### Identifying a crystal with a specified formation energy among crystals that contain hafnium

This section searches 10 crystals that contain hafnium for a formation energy of -0.6626 eV/atom, with a tolerance of 0.1000 eV/atom. The formation energy of each candidate is computed in turn with MACE 0.3.16 at the MACE-MPA-0 level. Earlier calculations provide the volume per atom for all candidates, as listed below.

```
candidate   structure  volume per atom (Å³)
BaHfSi3O9       P-6c2                14.670
CsCaHfNbO6      F-43m                14.206
NaLaHf2O6      P4/mmm                13.839
HfTi2IrSi4         Pm                14.959
HfCdO3           C2/m                14.584
HfSi3O8          Pmmm                 9.219
Hf4Mo2BN        P-3m1                16.074
HfTi2TaSi4       Pmmm                15.598
MgHfO3            R-3                11.808
HfTa2Si6         C222                14.959
```

For crystals that contain hafnium, earlier results indicate that the formation energy is mostly higher when the volume per atom is larger. This rule guided the next choice. Starting with MgHfO3, the calculated formation energy is -3.3334 eV/atom. The result is too low, so a crystal with a larger volume per atom is chosen next: HfTi2TaSi4, with 15.598 Å³. It gives -0.4272 eV/atom. Because the result is too high, HfTi2IrSi4 is calculated next, as its volume per atom of 14.959 Å³ is smaller. It gives -0.6055 eV/atom. The search ends here, as this crystal fits the target. In total, three runs were made.